Among 13 crystals of space group Cmmm, a crystal is sought whose density is 6.6 g/cm³ ± 0.1 g/cm³. Candidates are calculated one by one with HSE06 in VASP.

The following table gives the known mean atomic mass of all candidates.

| candidate | mean atomic mass (u) |
|---|---|
| Zn2SiO4 | 31.83 |
| Sc3GaN4 | 32.58 |
| Zn2GeO4 | 38.20 |
| ZrTi2SiO8 | 28.59 |
| Sc3AlN4 | 27.23 |
| Sc3InN4 | 38.21 |
| AlGaIn2N4 | 47.80 |
| KTaO3 | 53.61 |
| YAlIn2N4 | 50.19 |
| Ba4TiRuO8 | 59.02 |
| ScAlIn2N4 | 44.70 |
| Zn2PbO4 | 57.42 |
| Zn2SnO4 | 44.78 |

Among crystals of space group Cmmm, a higher mean atomic mass has in earlier results mostly gone with a higher density. The choice of candidates follows this rule. Starting with Sc3InN4, the calculated density is 5.4 g/cm³. The result falls short of the target. The next candidate has a higher mean atomic mass: YAlIn2N4 (50.19 u), giving 7.0 g/cm³. A linear estimate gives about 47.19 u for the mean atomic mass required. Among the candidates not yet calculated, AlGaIn2N4 is closest at 47.80 u. Its result is 7.2 g/cm³. Deviation: the result for AlGaIn2N4 lies further from the target, although its mean atomic mass suggested otherwise. The mean atomic mass is not decisive by itself. The search is continued. Since the value lies above the target, ScAlIn2N4 is chosen for its lower mean atomic mass of 44.70 u. It yields 6.6 g/cm³. The tolerance is met, and this crystal is the one looked for. The search took four runs.